The aim here is to identify, among 12 films with (11-20) faces, a crystal whose electron affinity equals 4.614 eV within 0.060 eV. Candidates are calculated one after another with PBEsol in GPAW.

The table below lists the band gap of each candidate, taken from earlier calculations.

| candidate | crystal structure | film | band gap (eV) |
|---|---|---|---|
| CuCl(11-20) | wurtzite | 3.7 Å | 1.655 |
| MgZnCdO3(11-20) | P3m1 | 7.7 Å | 0.936 |
| BaAlSiH(11-20) | P3m1 | 8.6 Å | 0.500 |
| AlGa2BAs4(11-20) | P3m1 | 3.8 Å | 1.357 |
| CdSiTeC(11-20) | P3m1 | 7.7 Å | 0.410 |
| GaInSbAs(11-20) | R3m | 10.8 Å | 0.555 |
| GeSnTeS(11-20) | R3m | 4.2 Å | 0.996 |
| Ca2BrN(11-20) | R-3m | 5.5 Å | 0.595 |
| BeGeAs2(11-20) | R3m | 7.6 Å | 0.205 |
| AlGa2P3(11-20) | P3m1 | 5.8 Å | 0.378 |
| Al2SbP(11-20) | R3m | 10.3 Å | 0.347 |
| Ga2InSb3(11-20) | P3m1 | 4.4 Å | 1.004 |

For films with (11-20) faces, earlier results suggest that a larger band gap usually accompanies a smaller electron affinity, and the candidates are chosen with this in mind.

BaAlSiH(11-20) is calculated first and gives 3.245 eV. Being too low, this value points to a crystal with a smaller band gap. Al2SbP(11-20), with 0.347 eV, is calculated next and gives 4.648 eV. This crystal is therefore the one sought, and the search ends.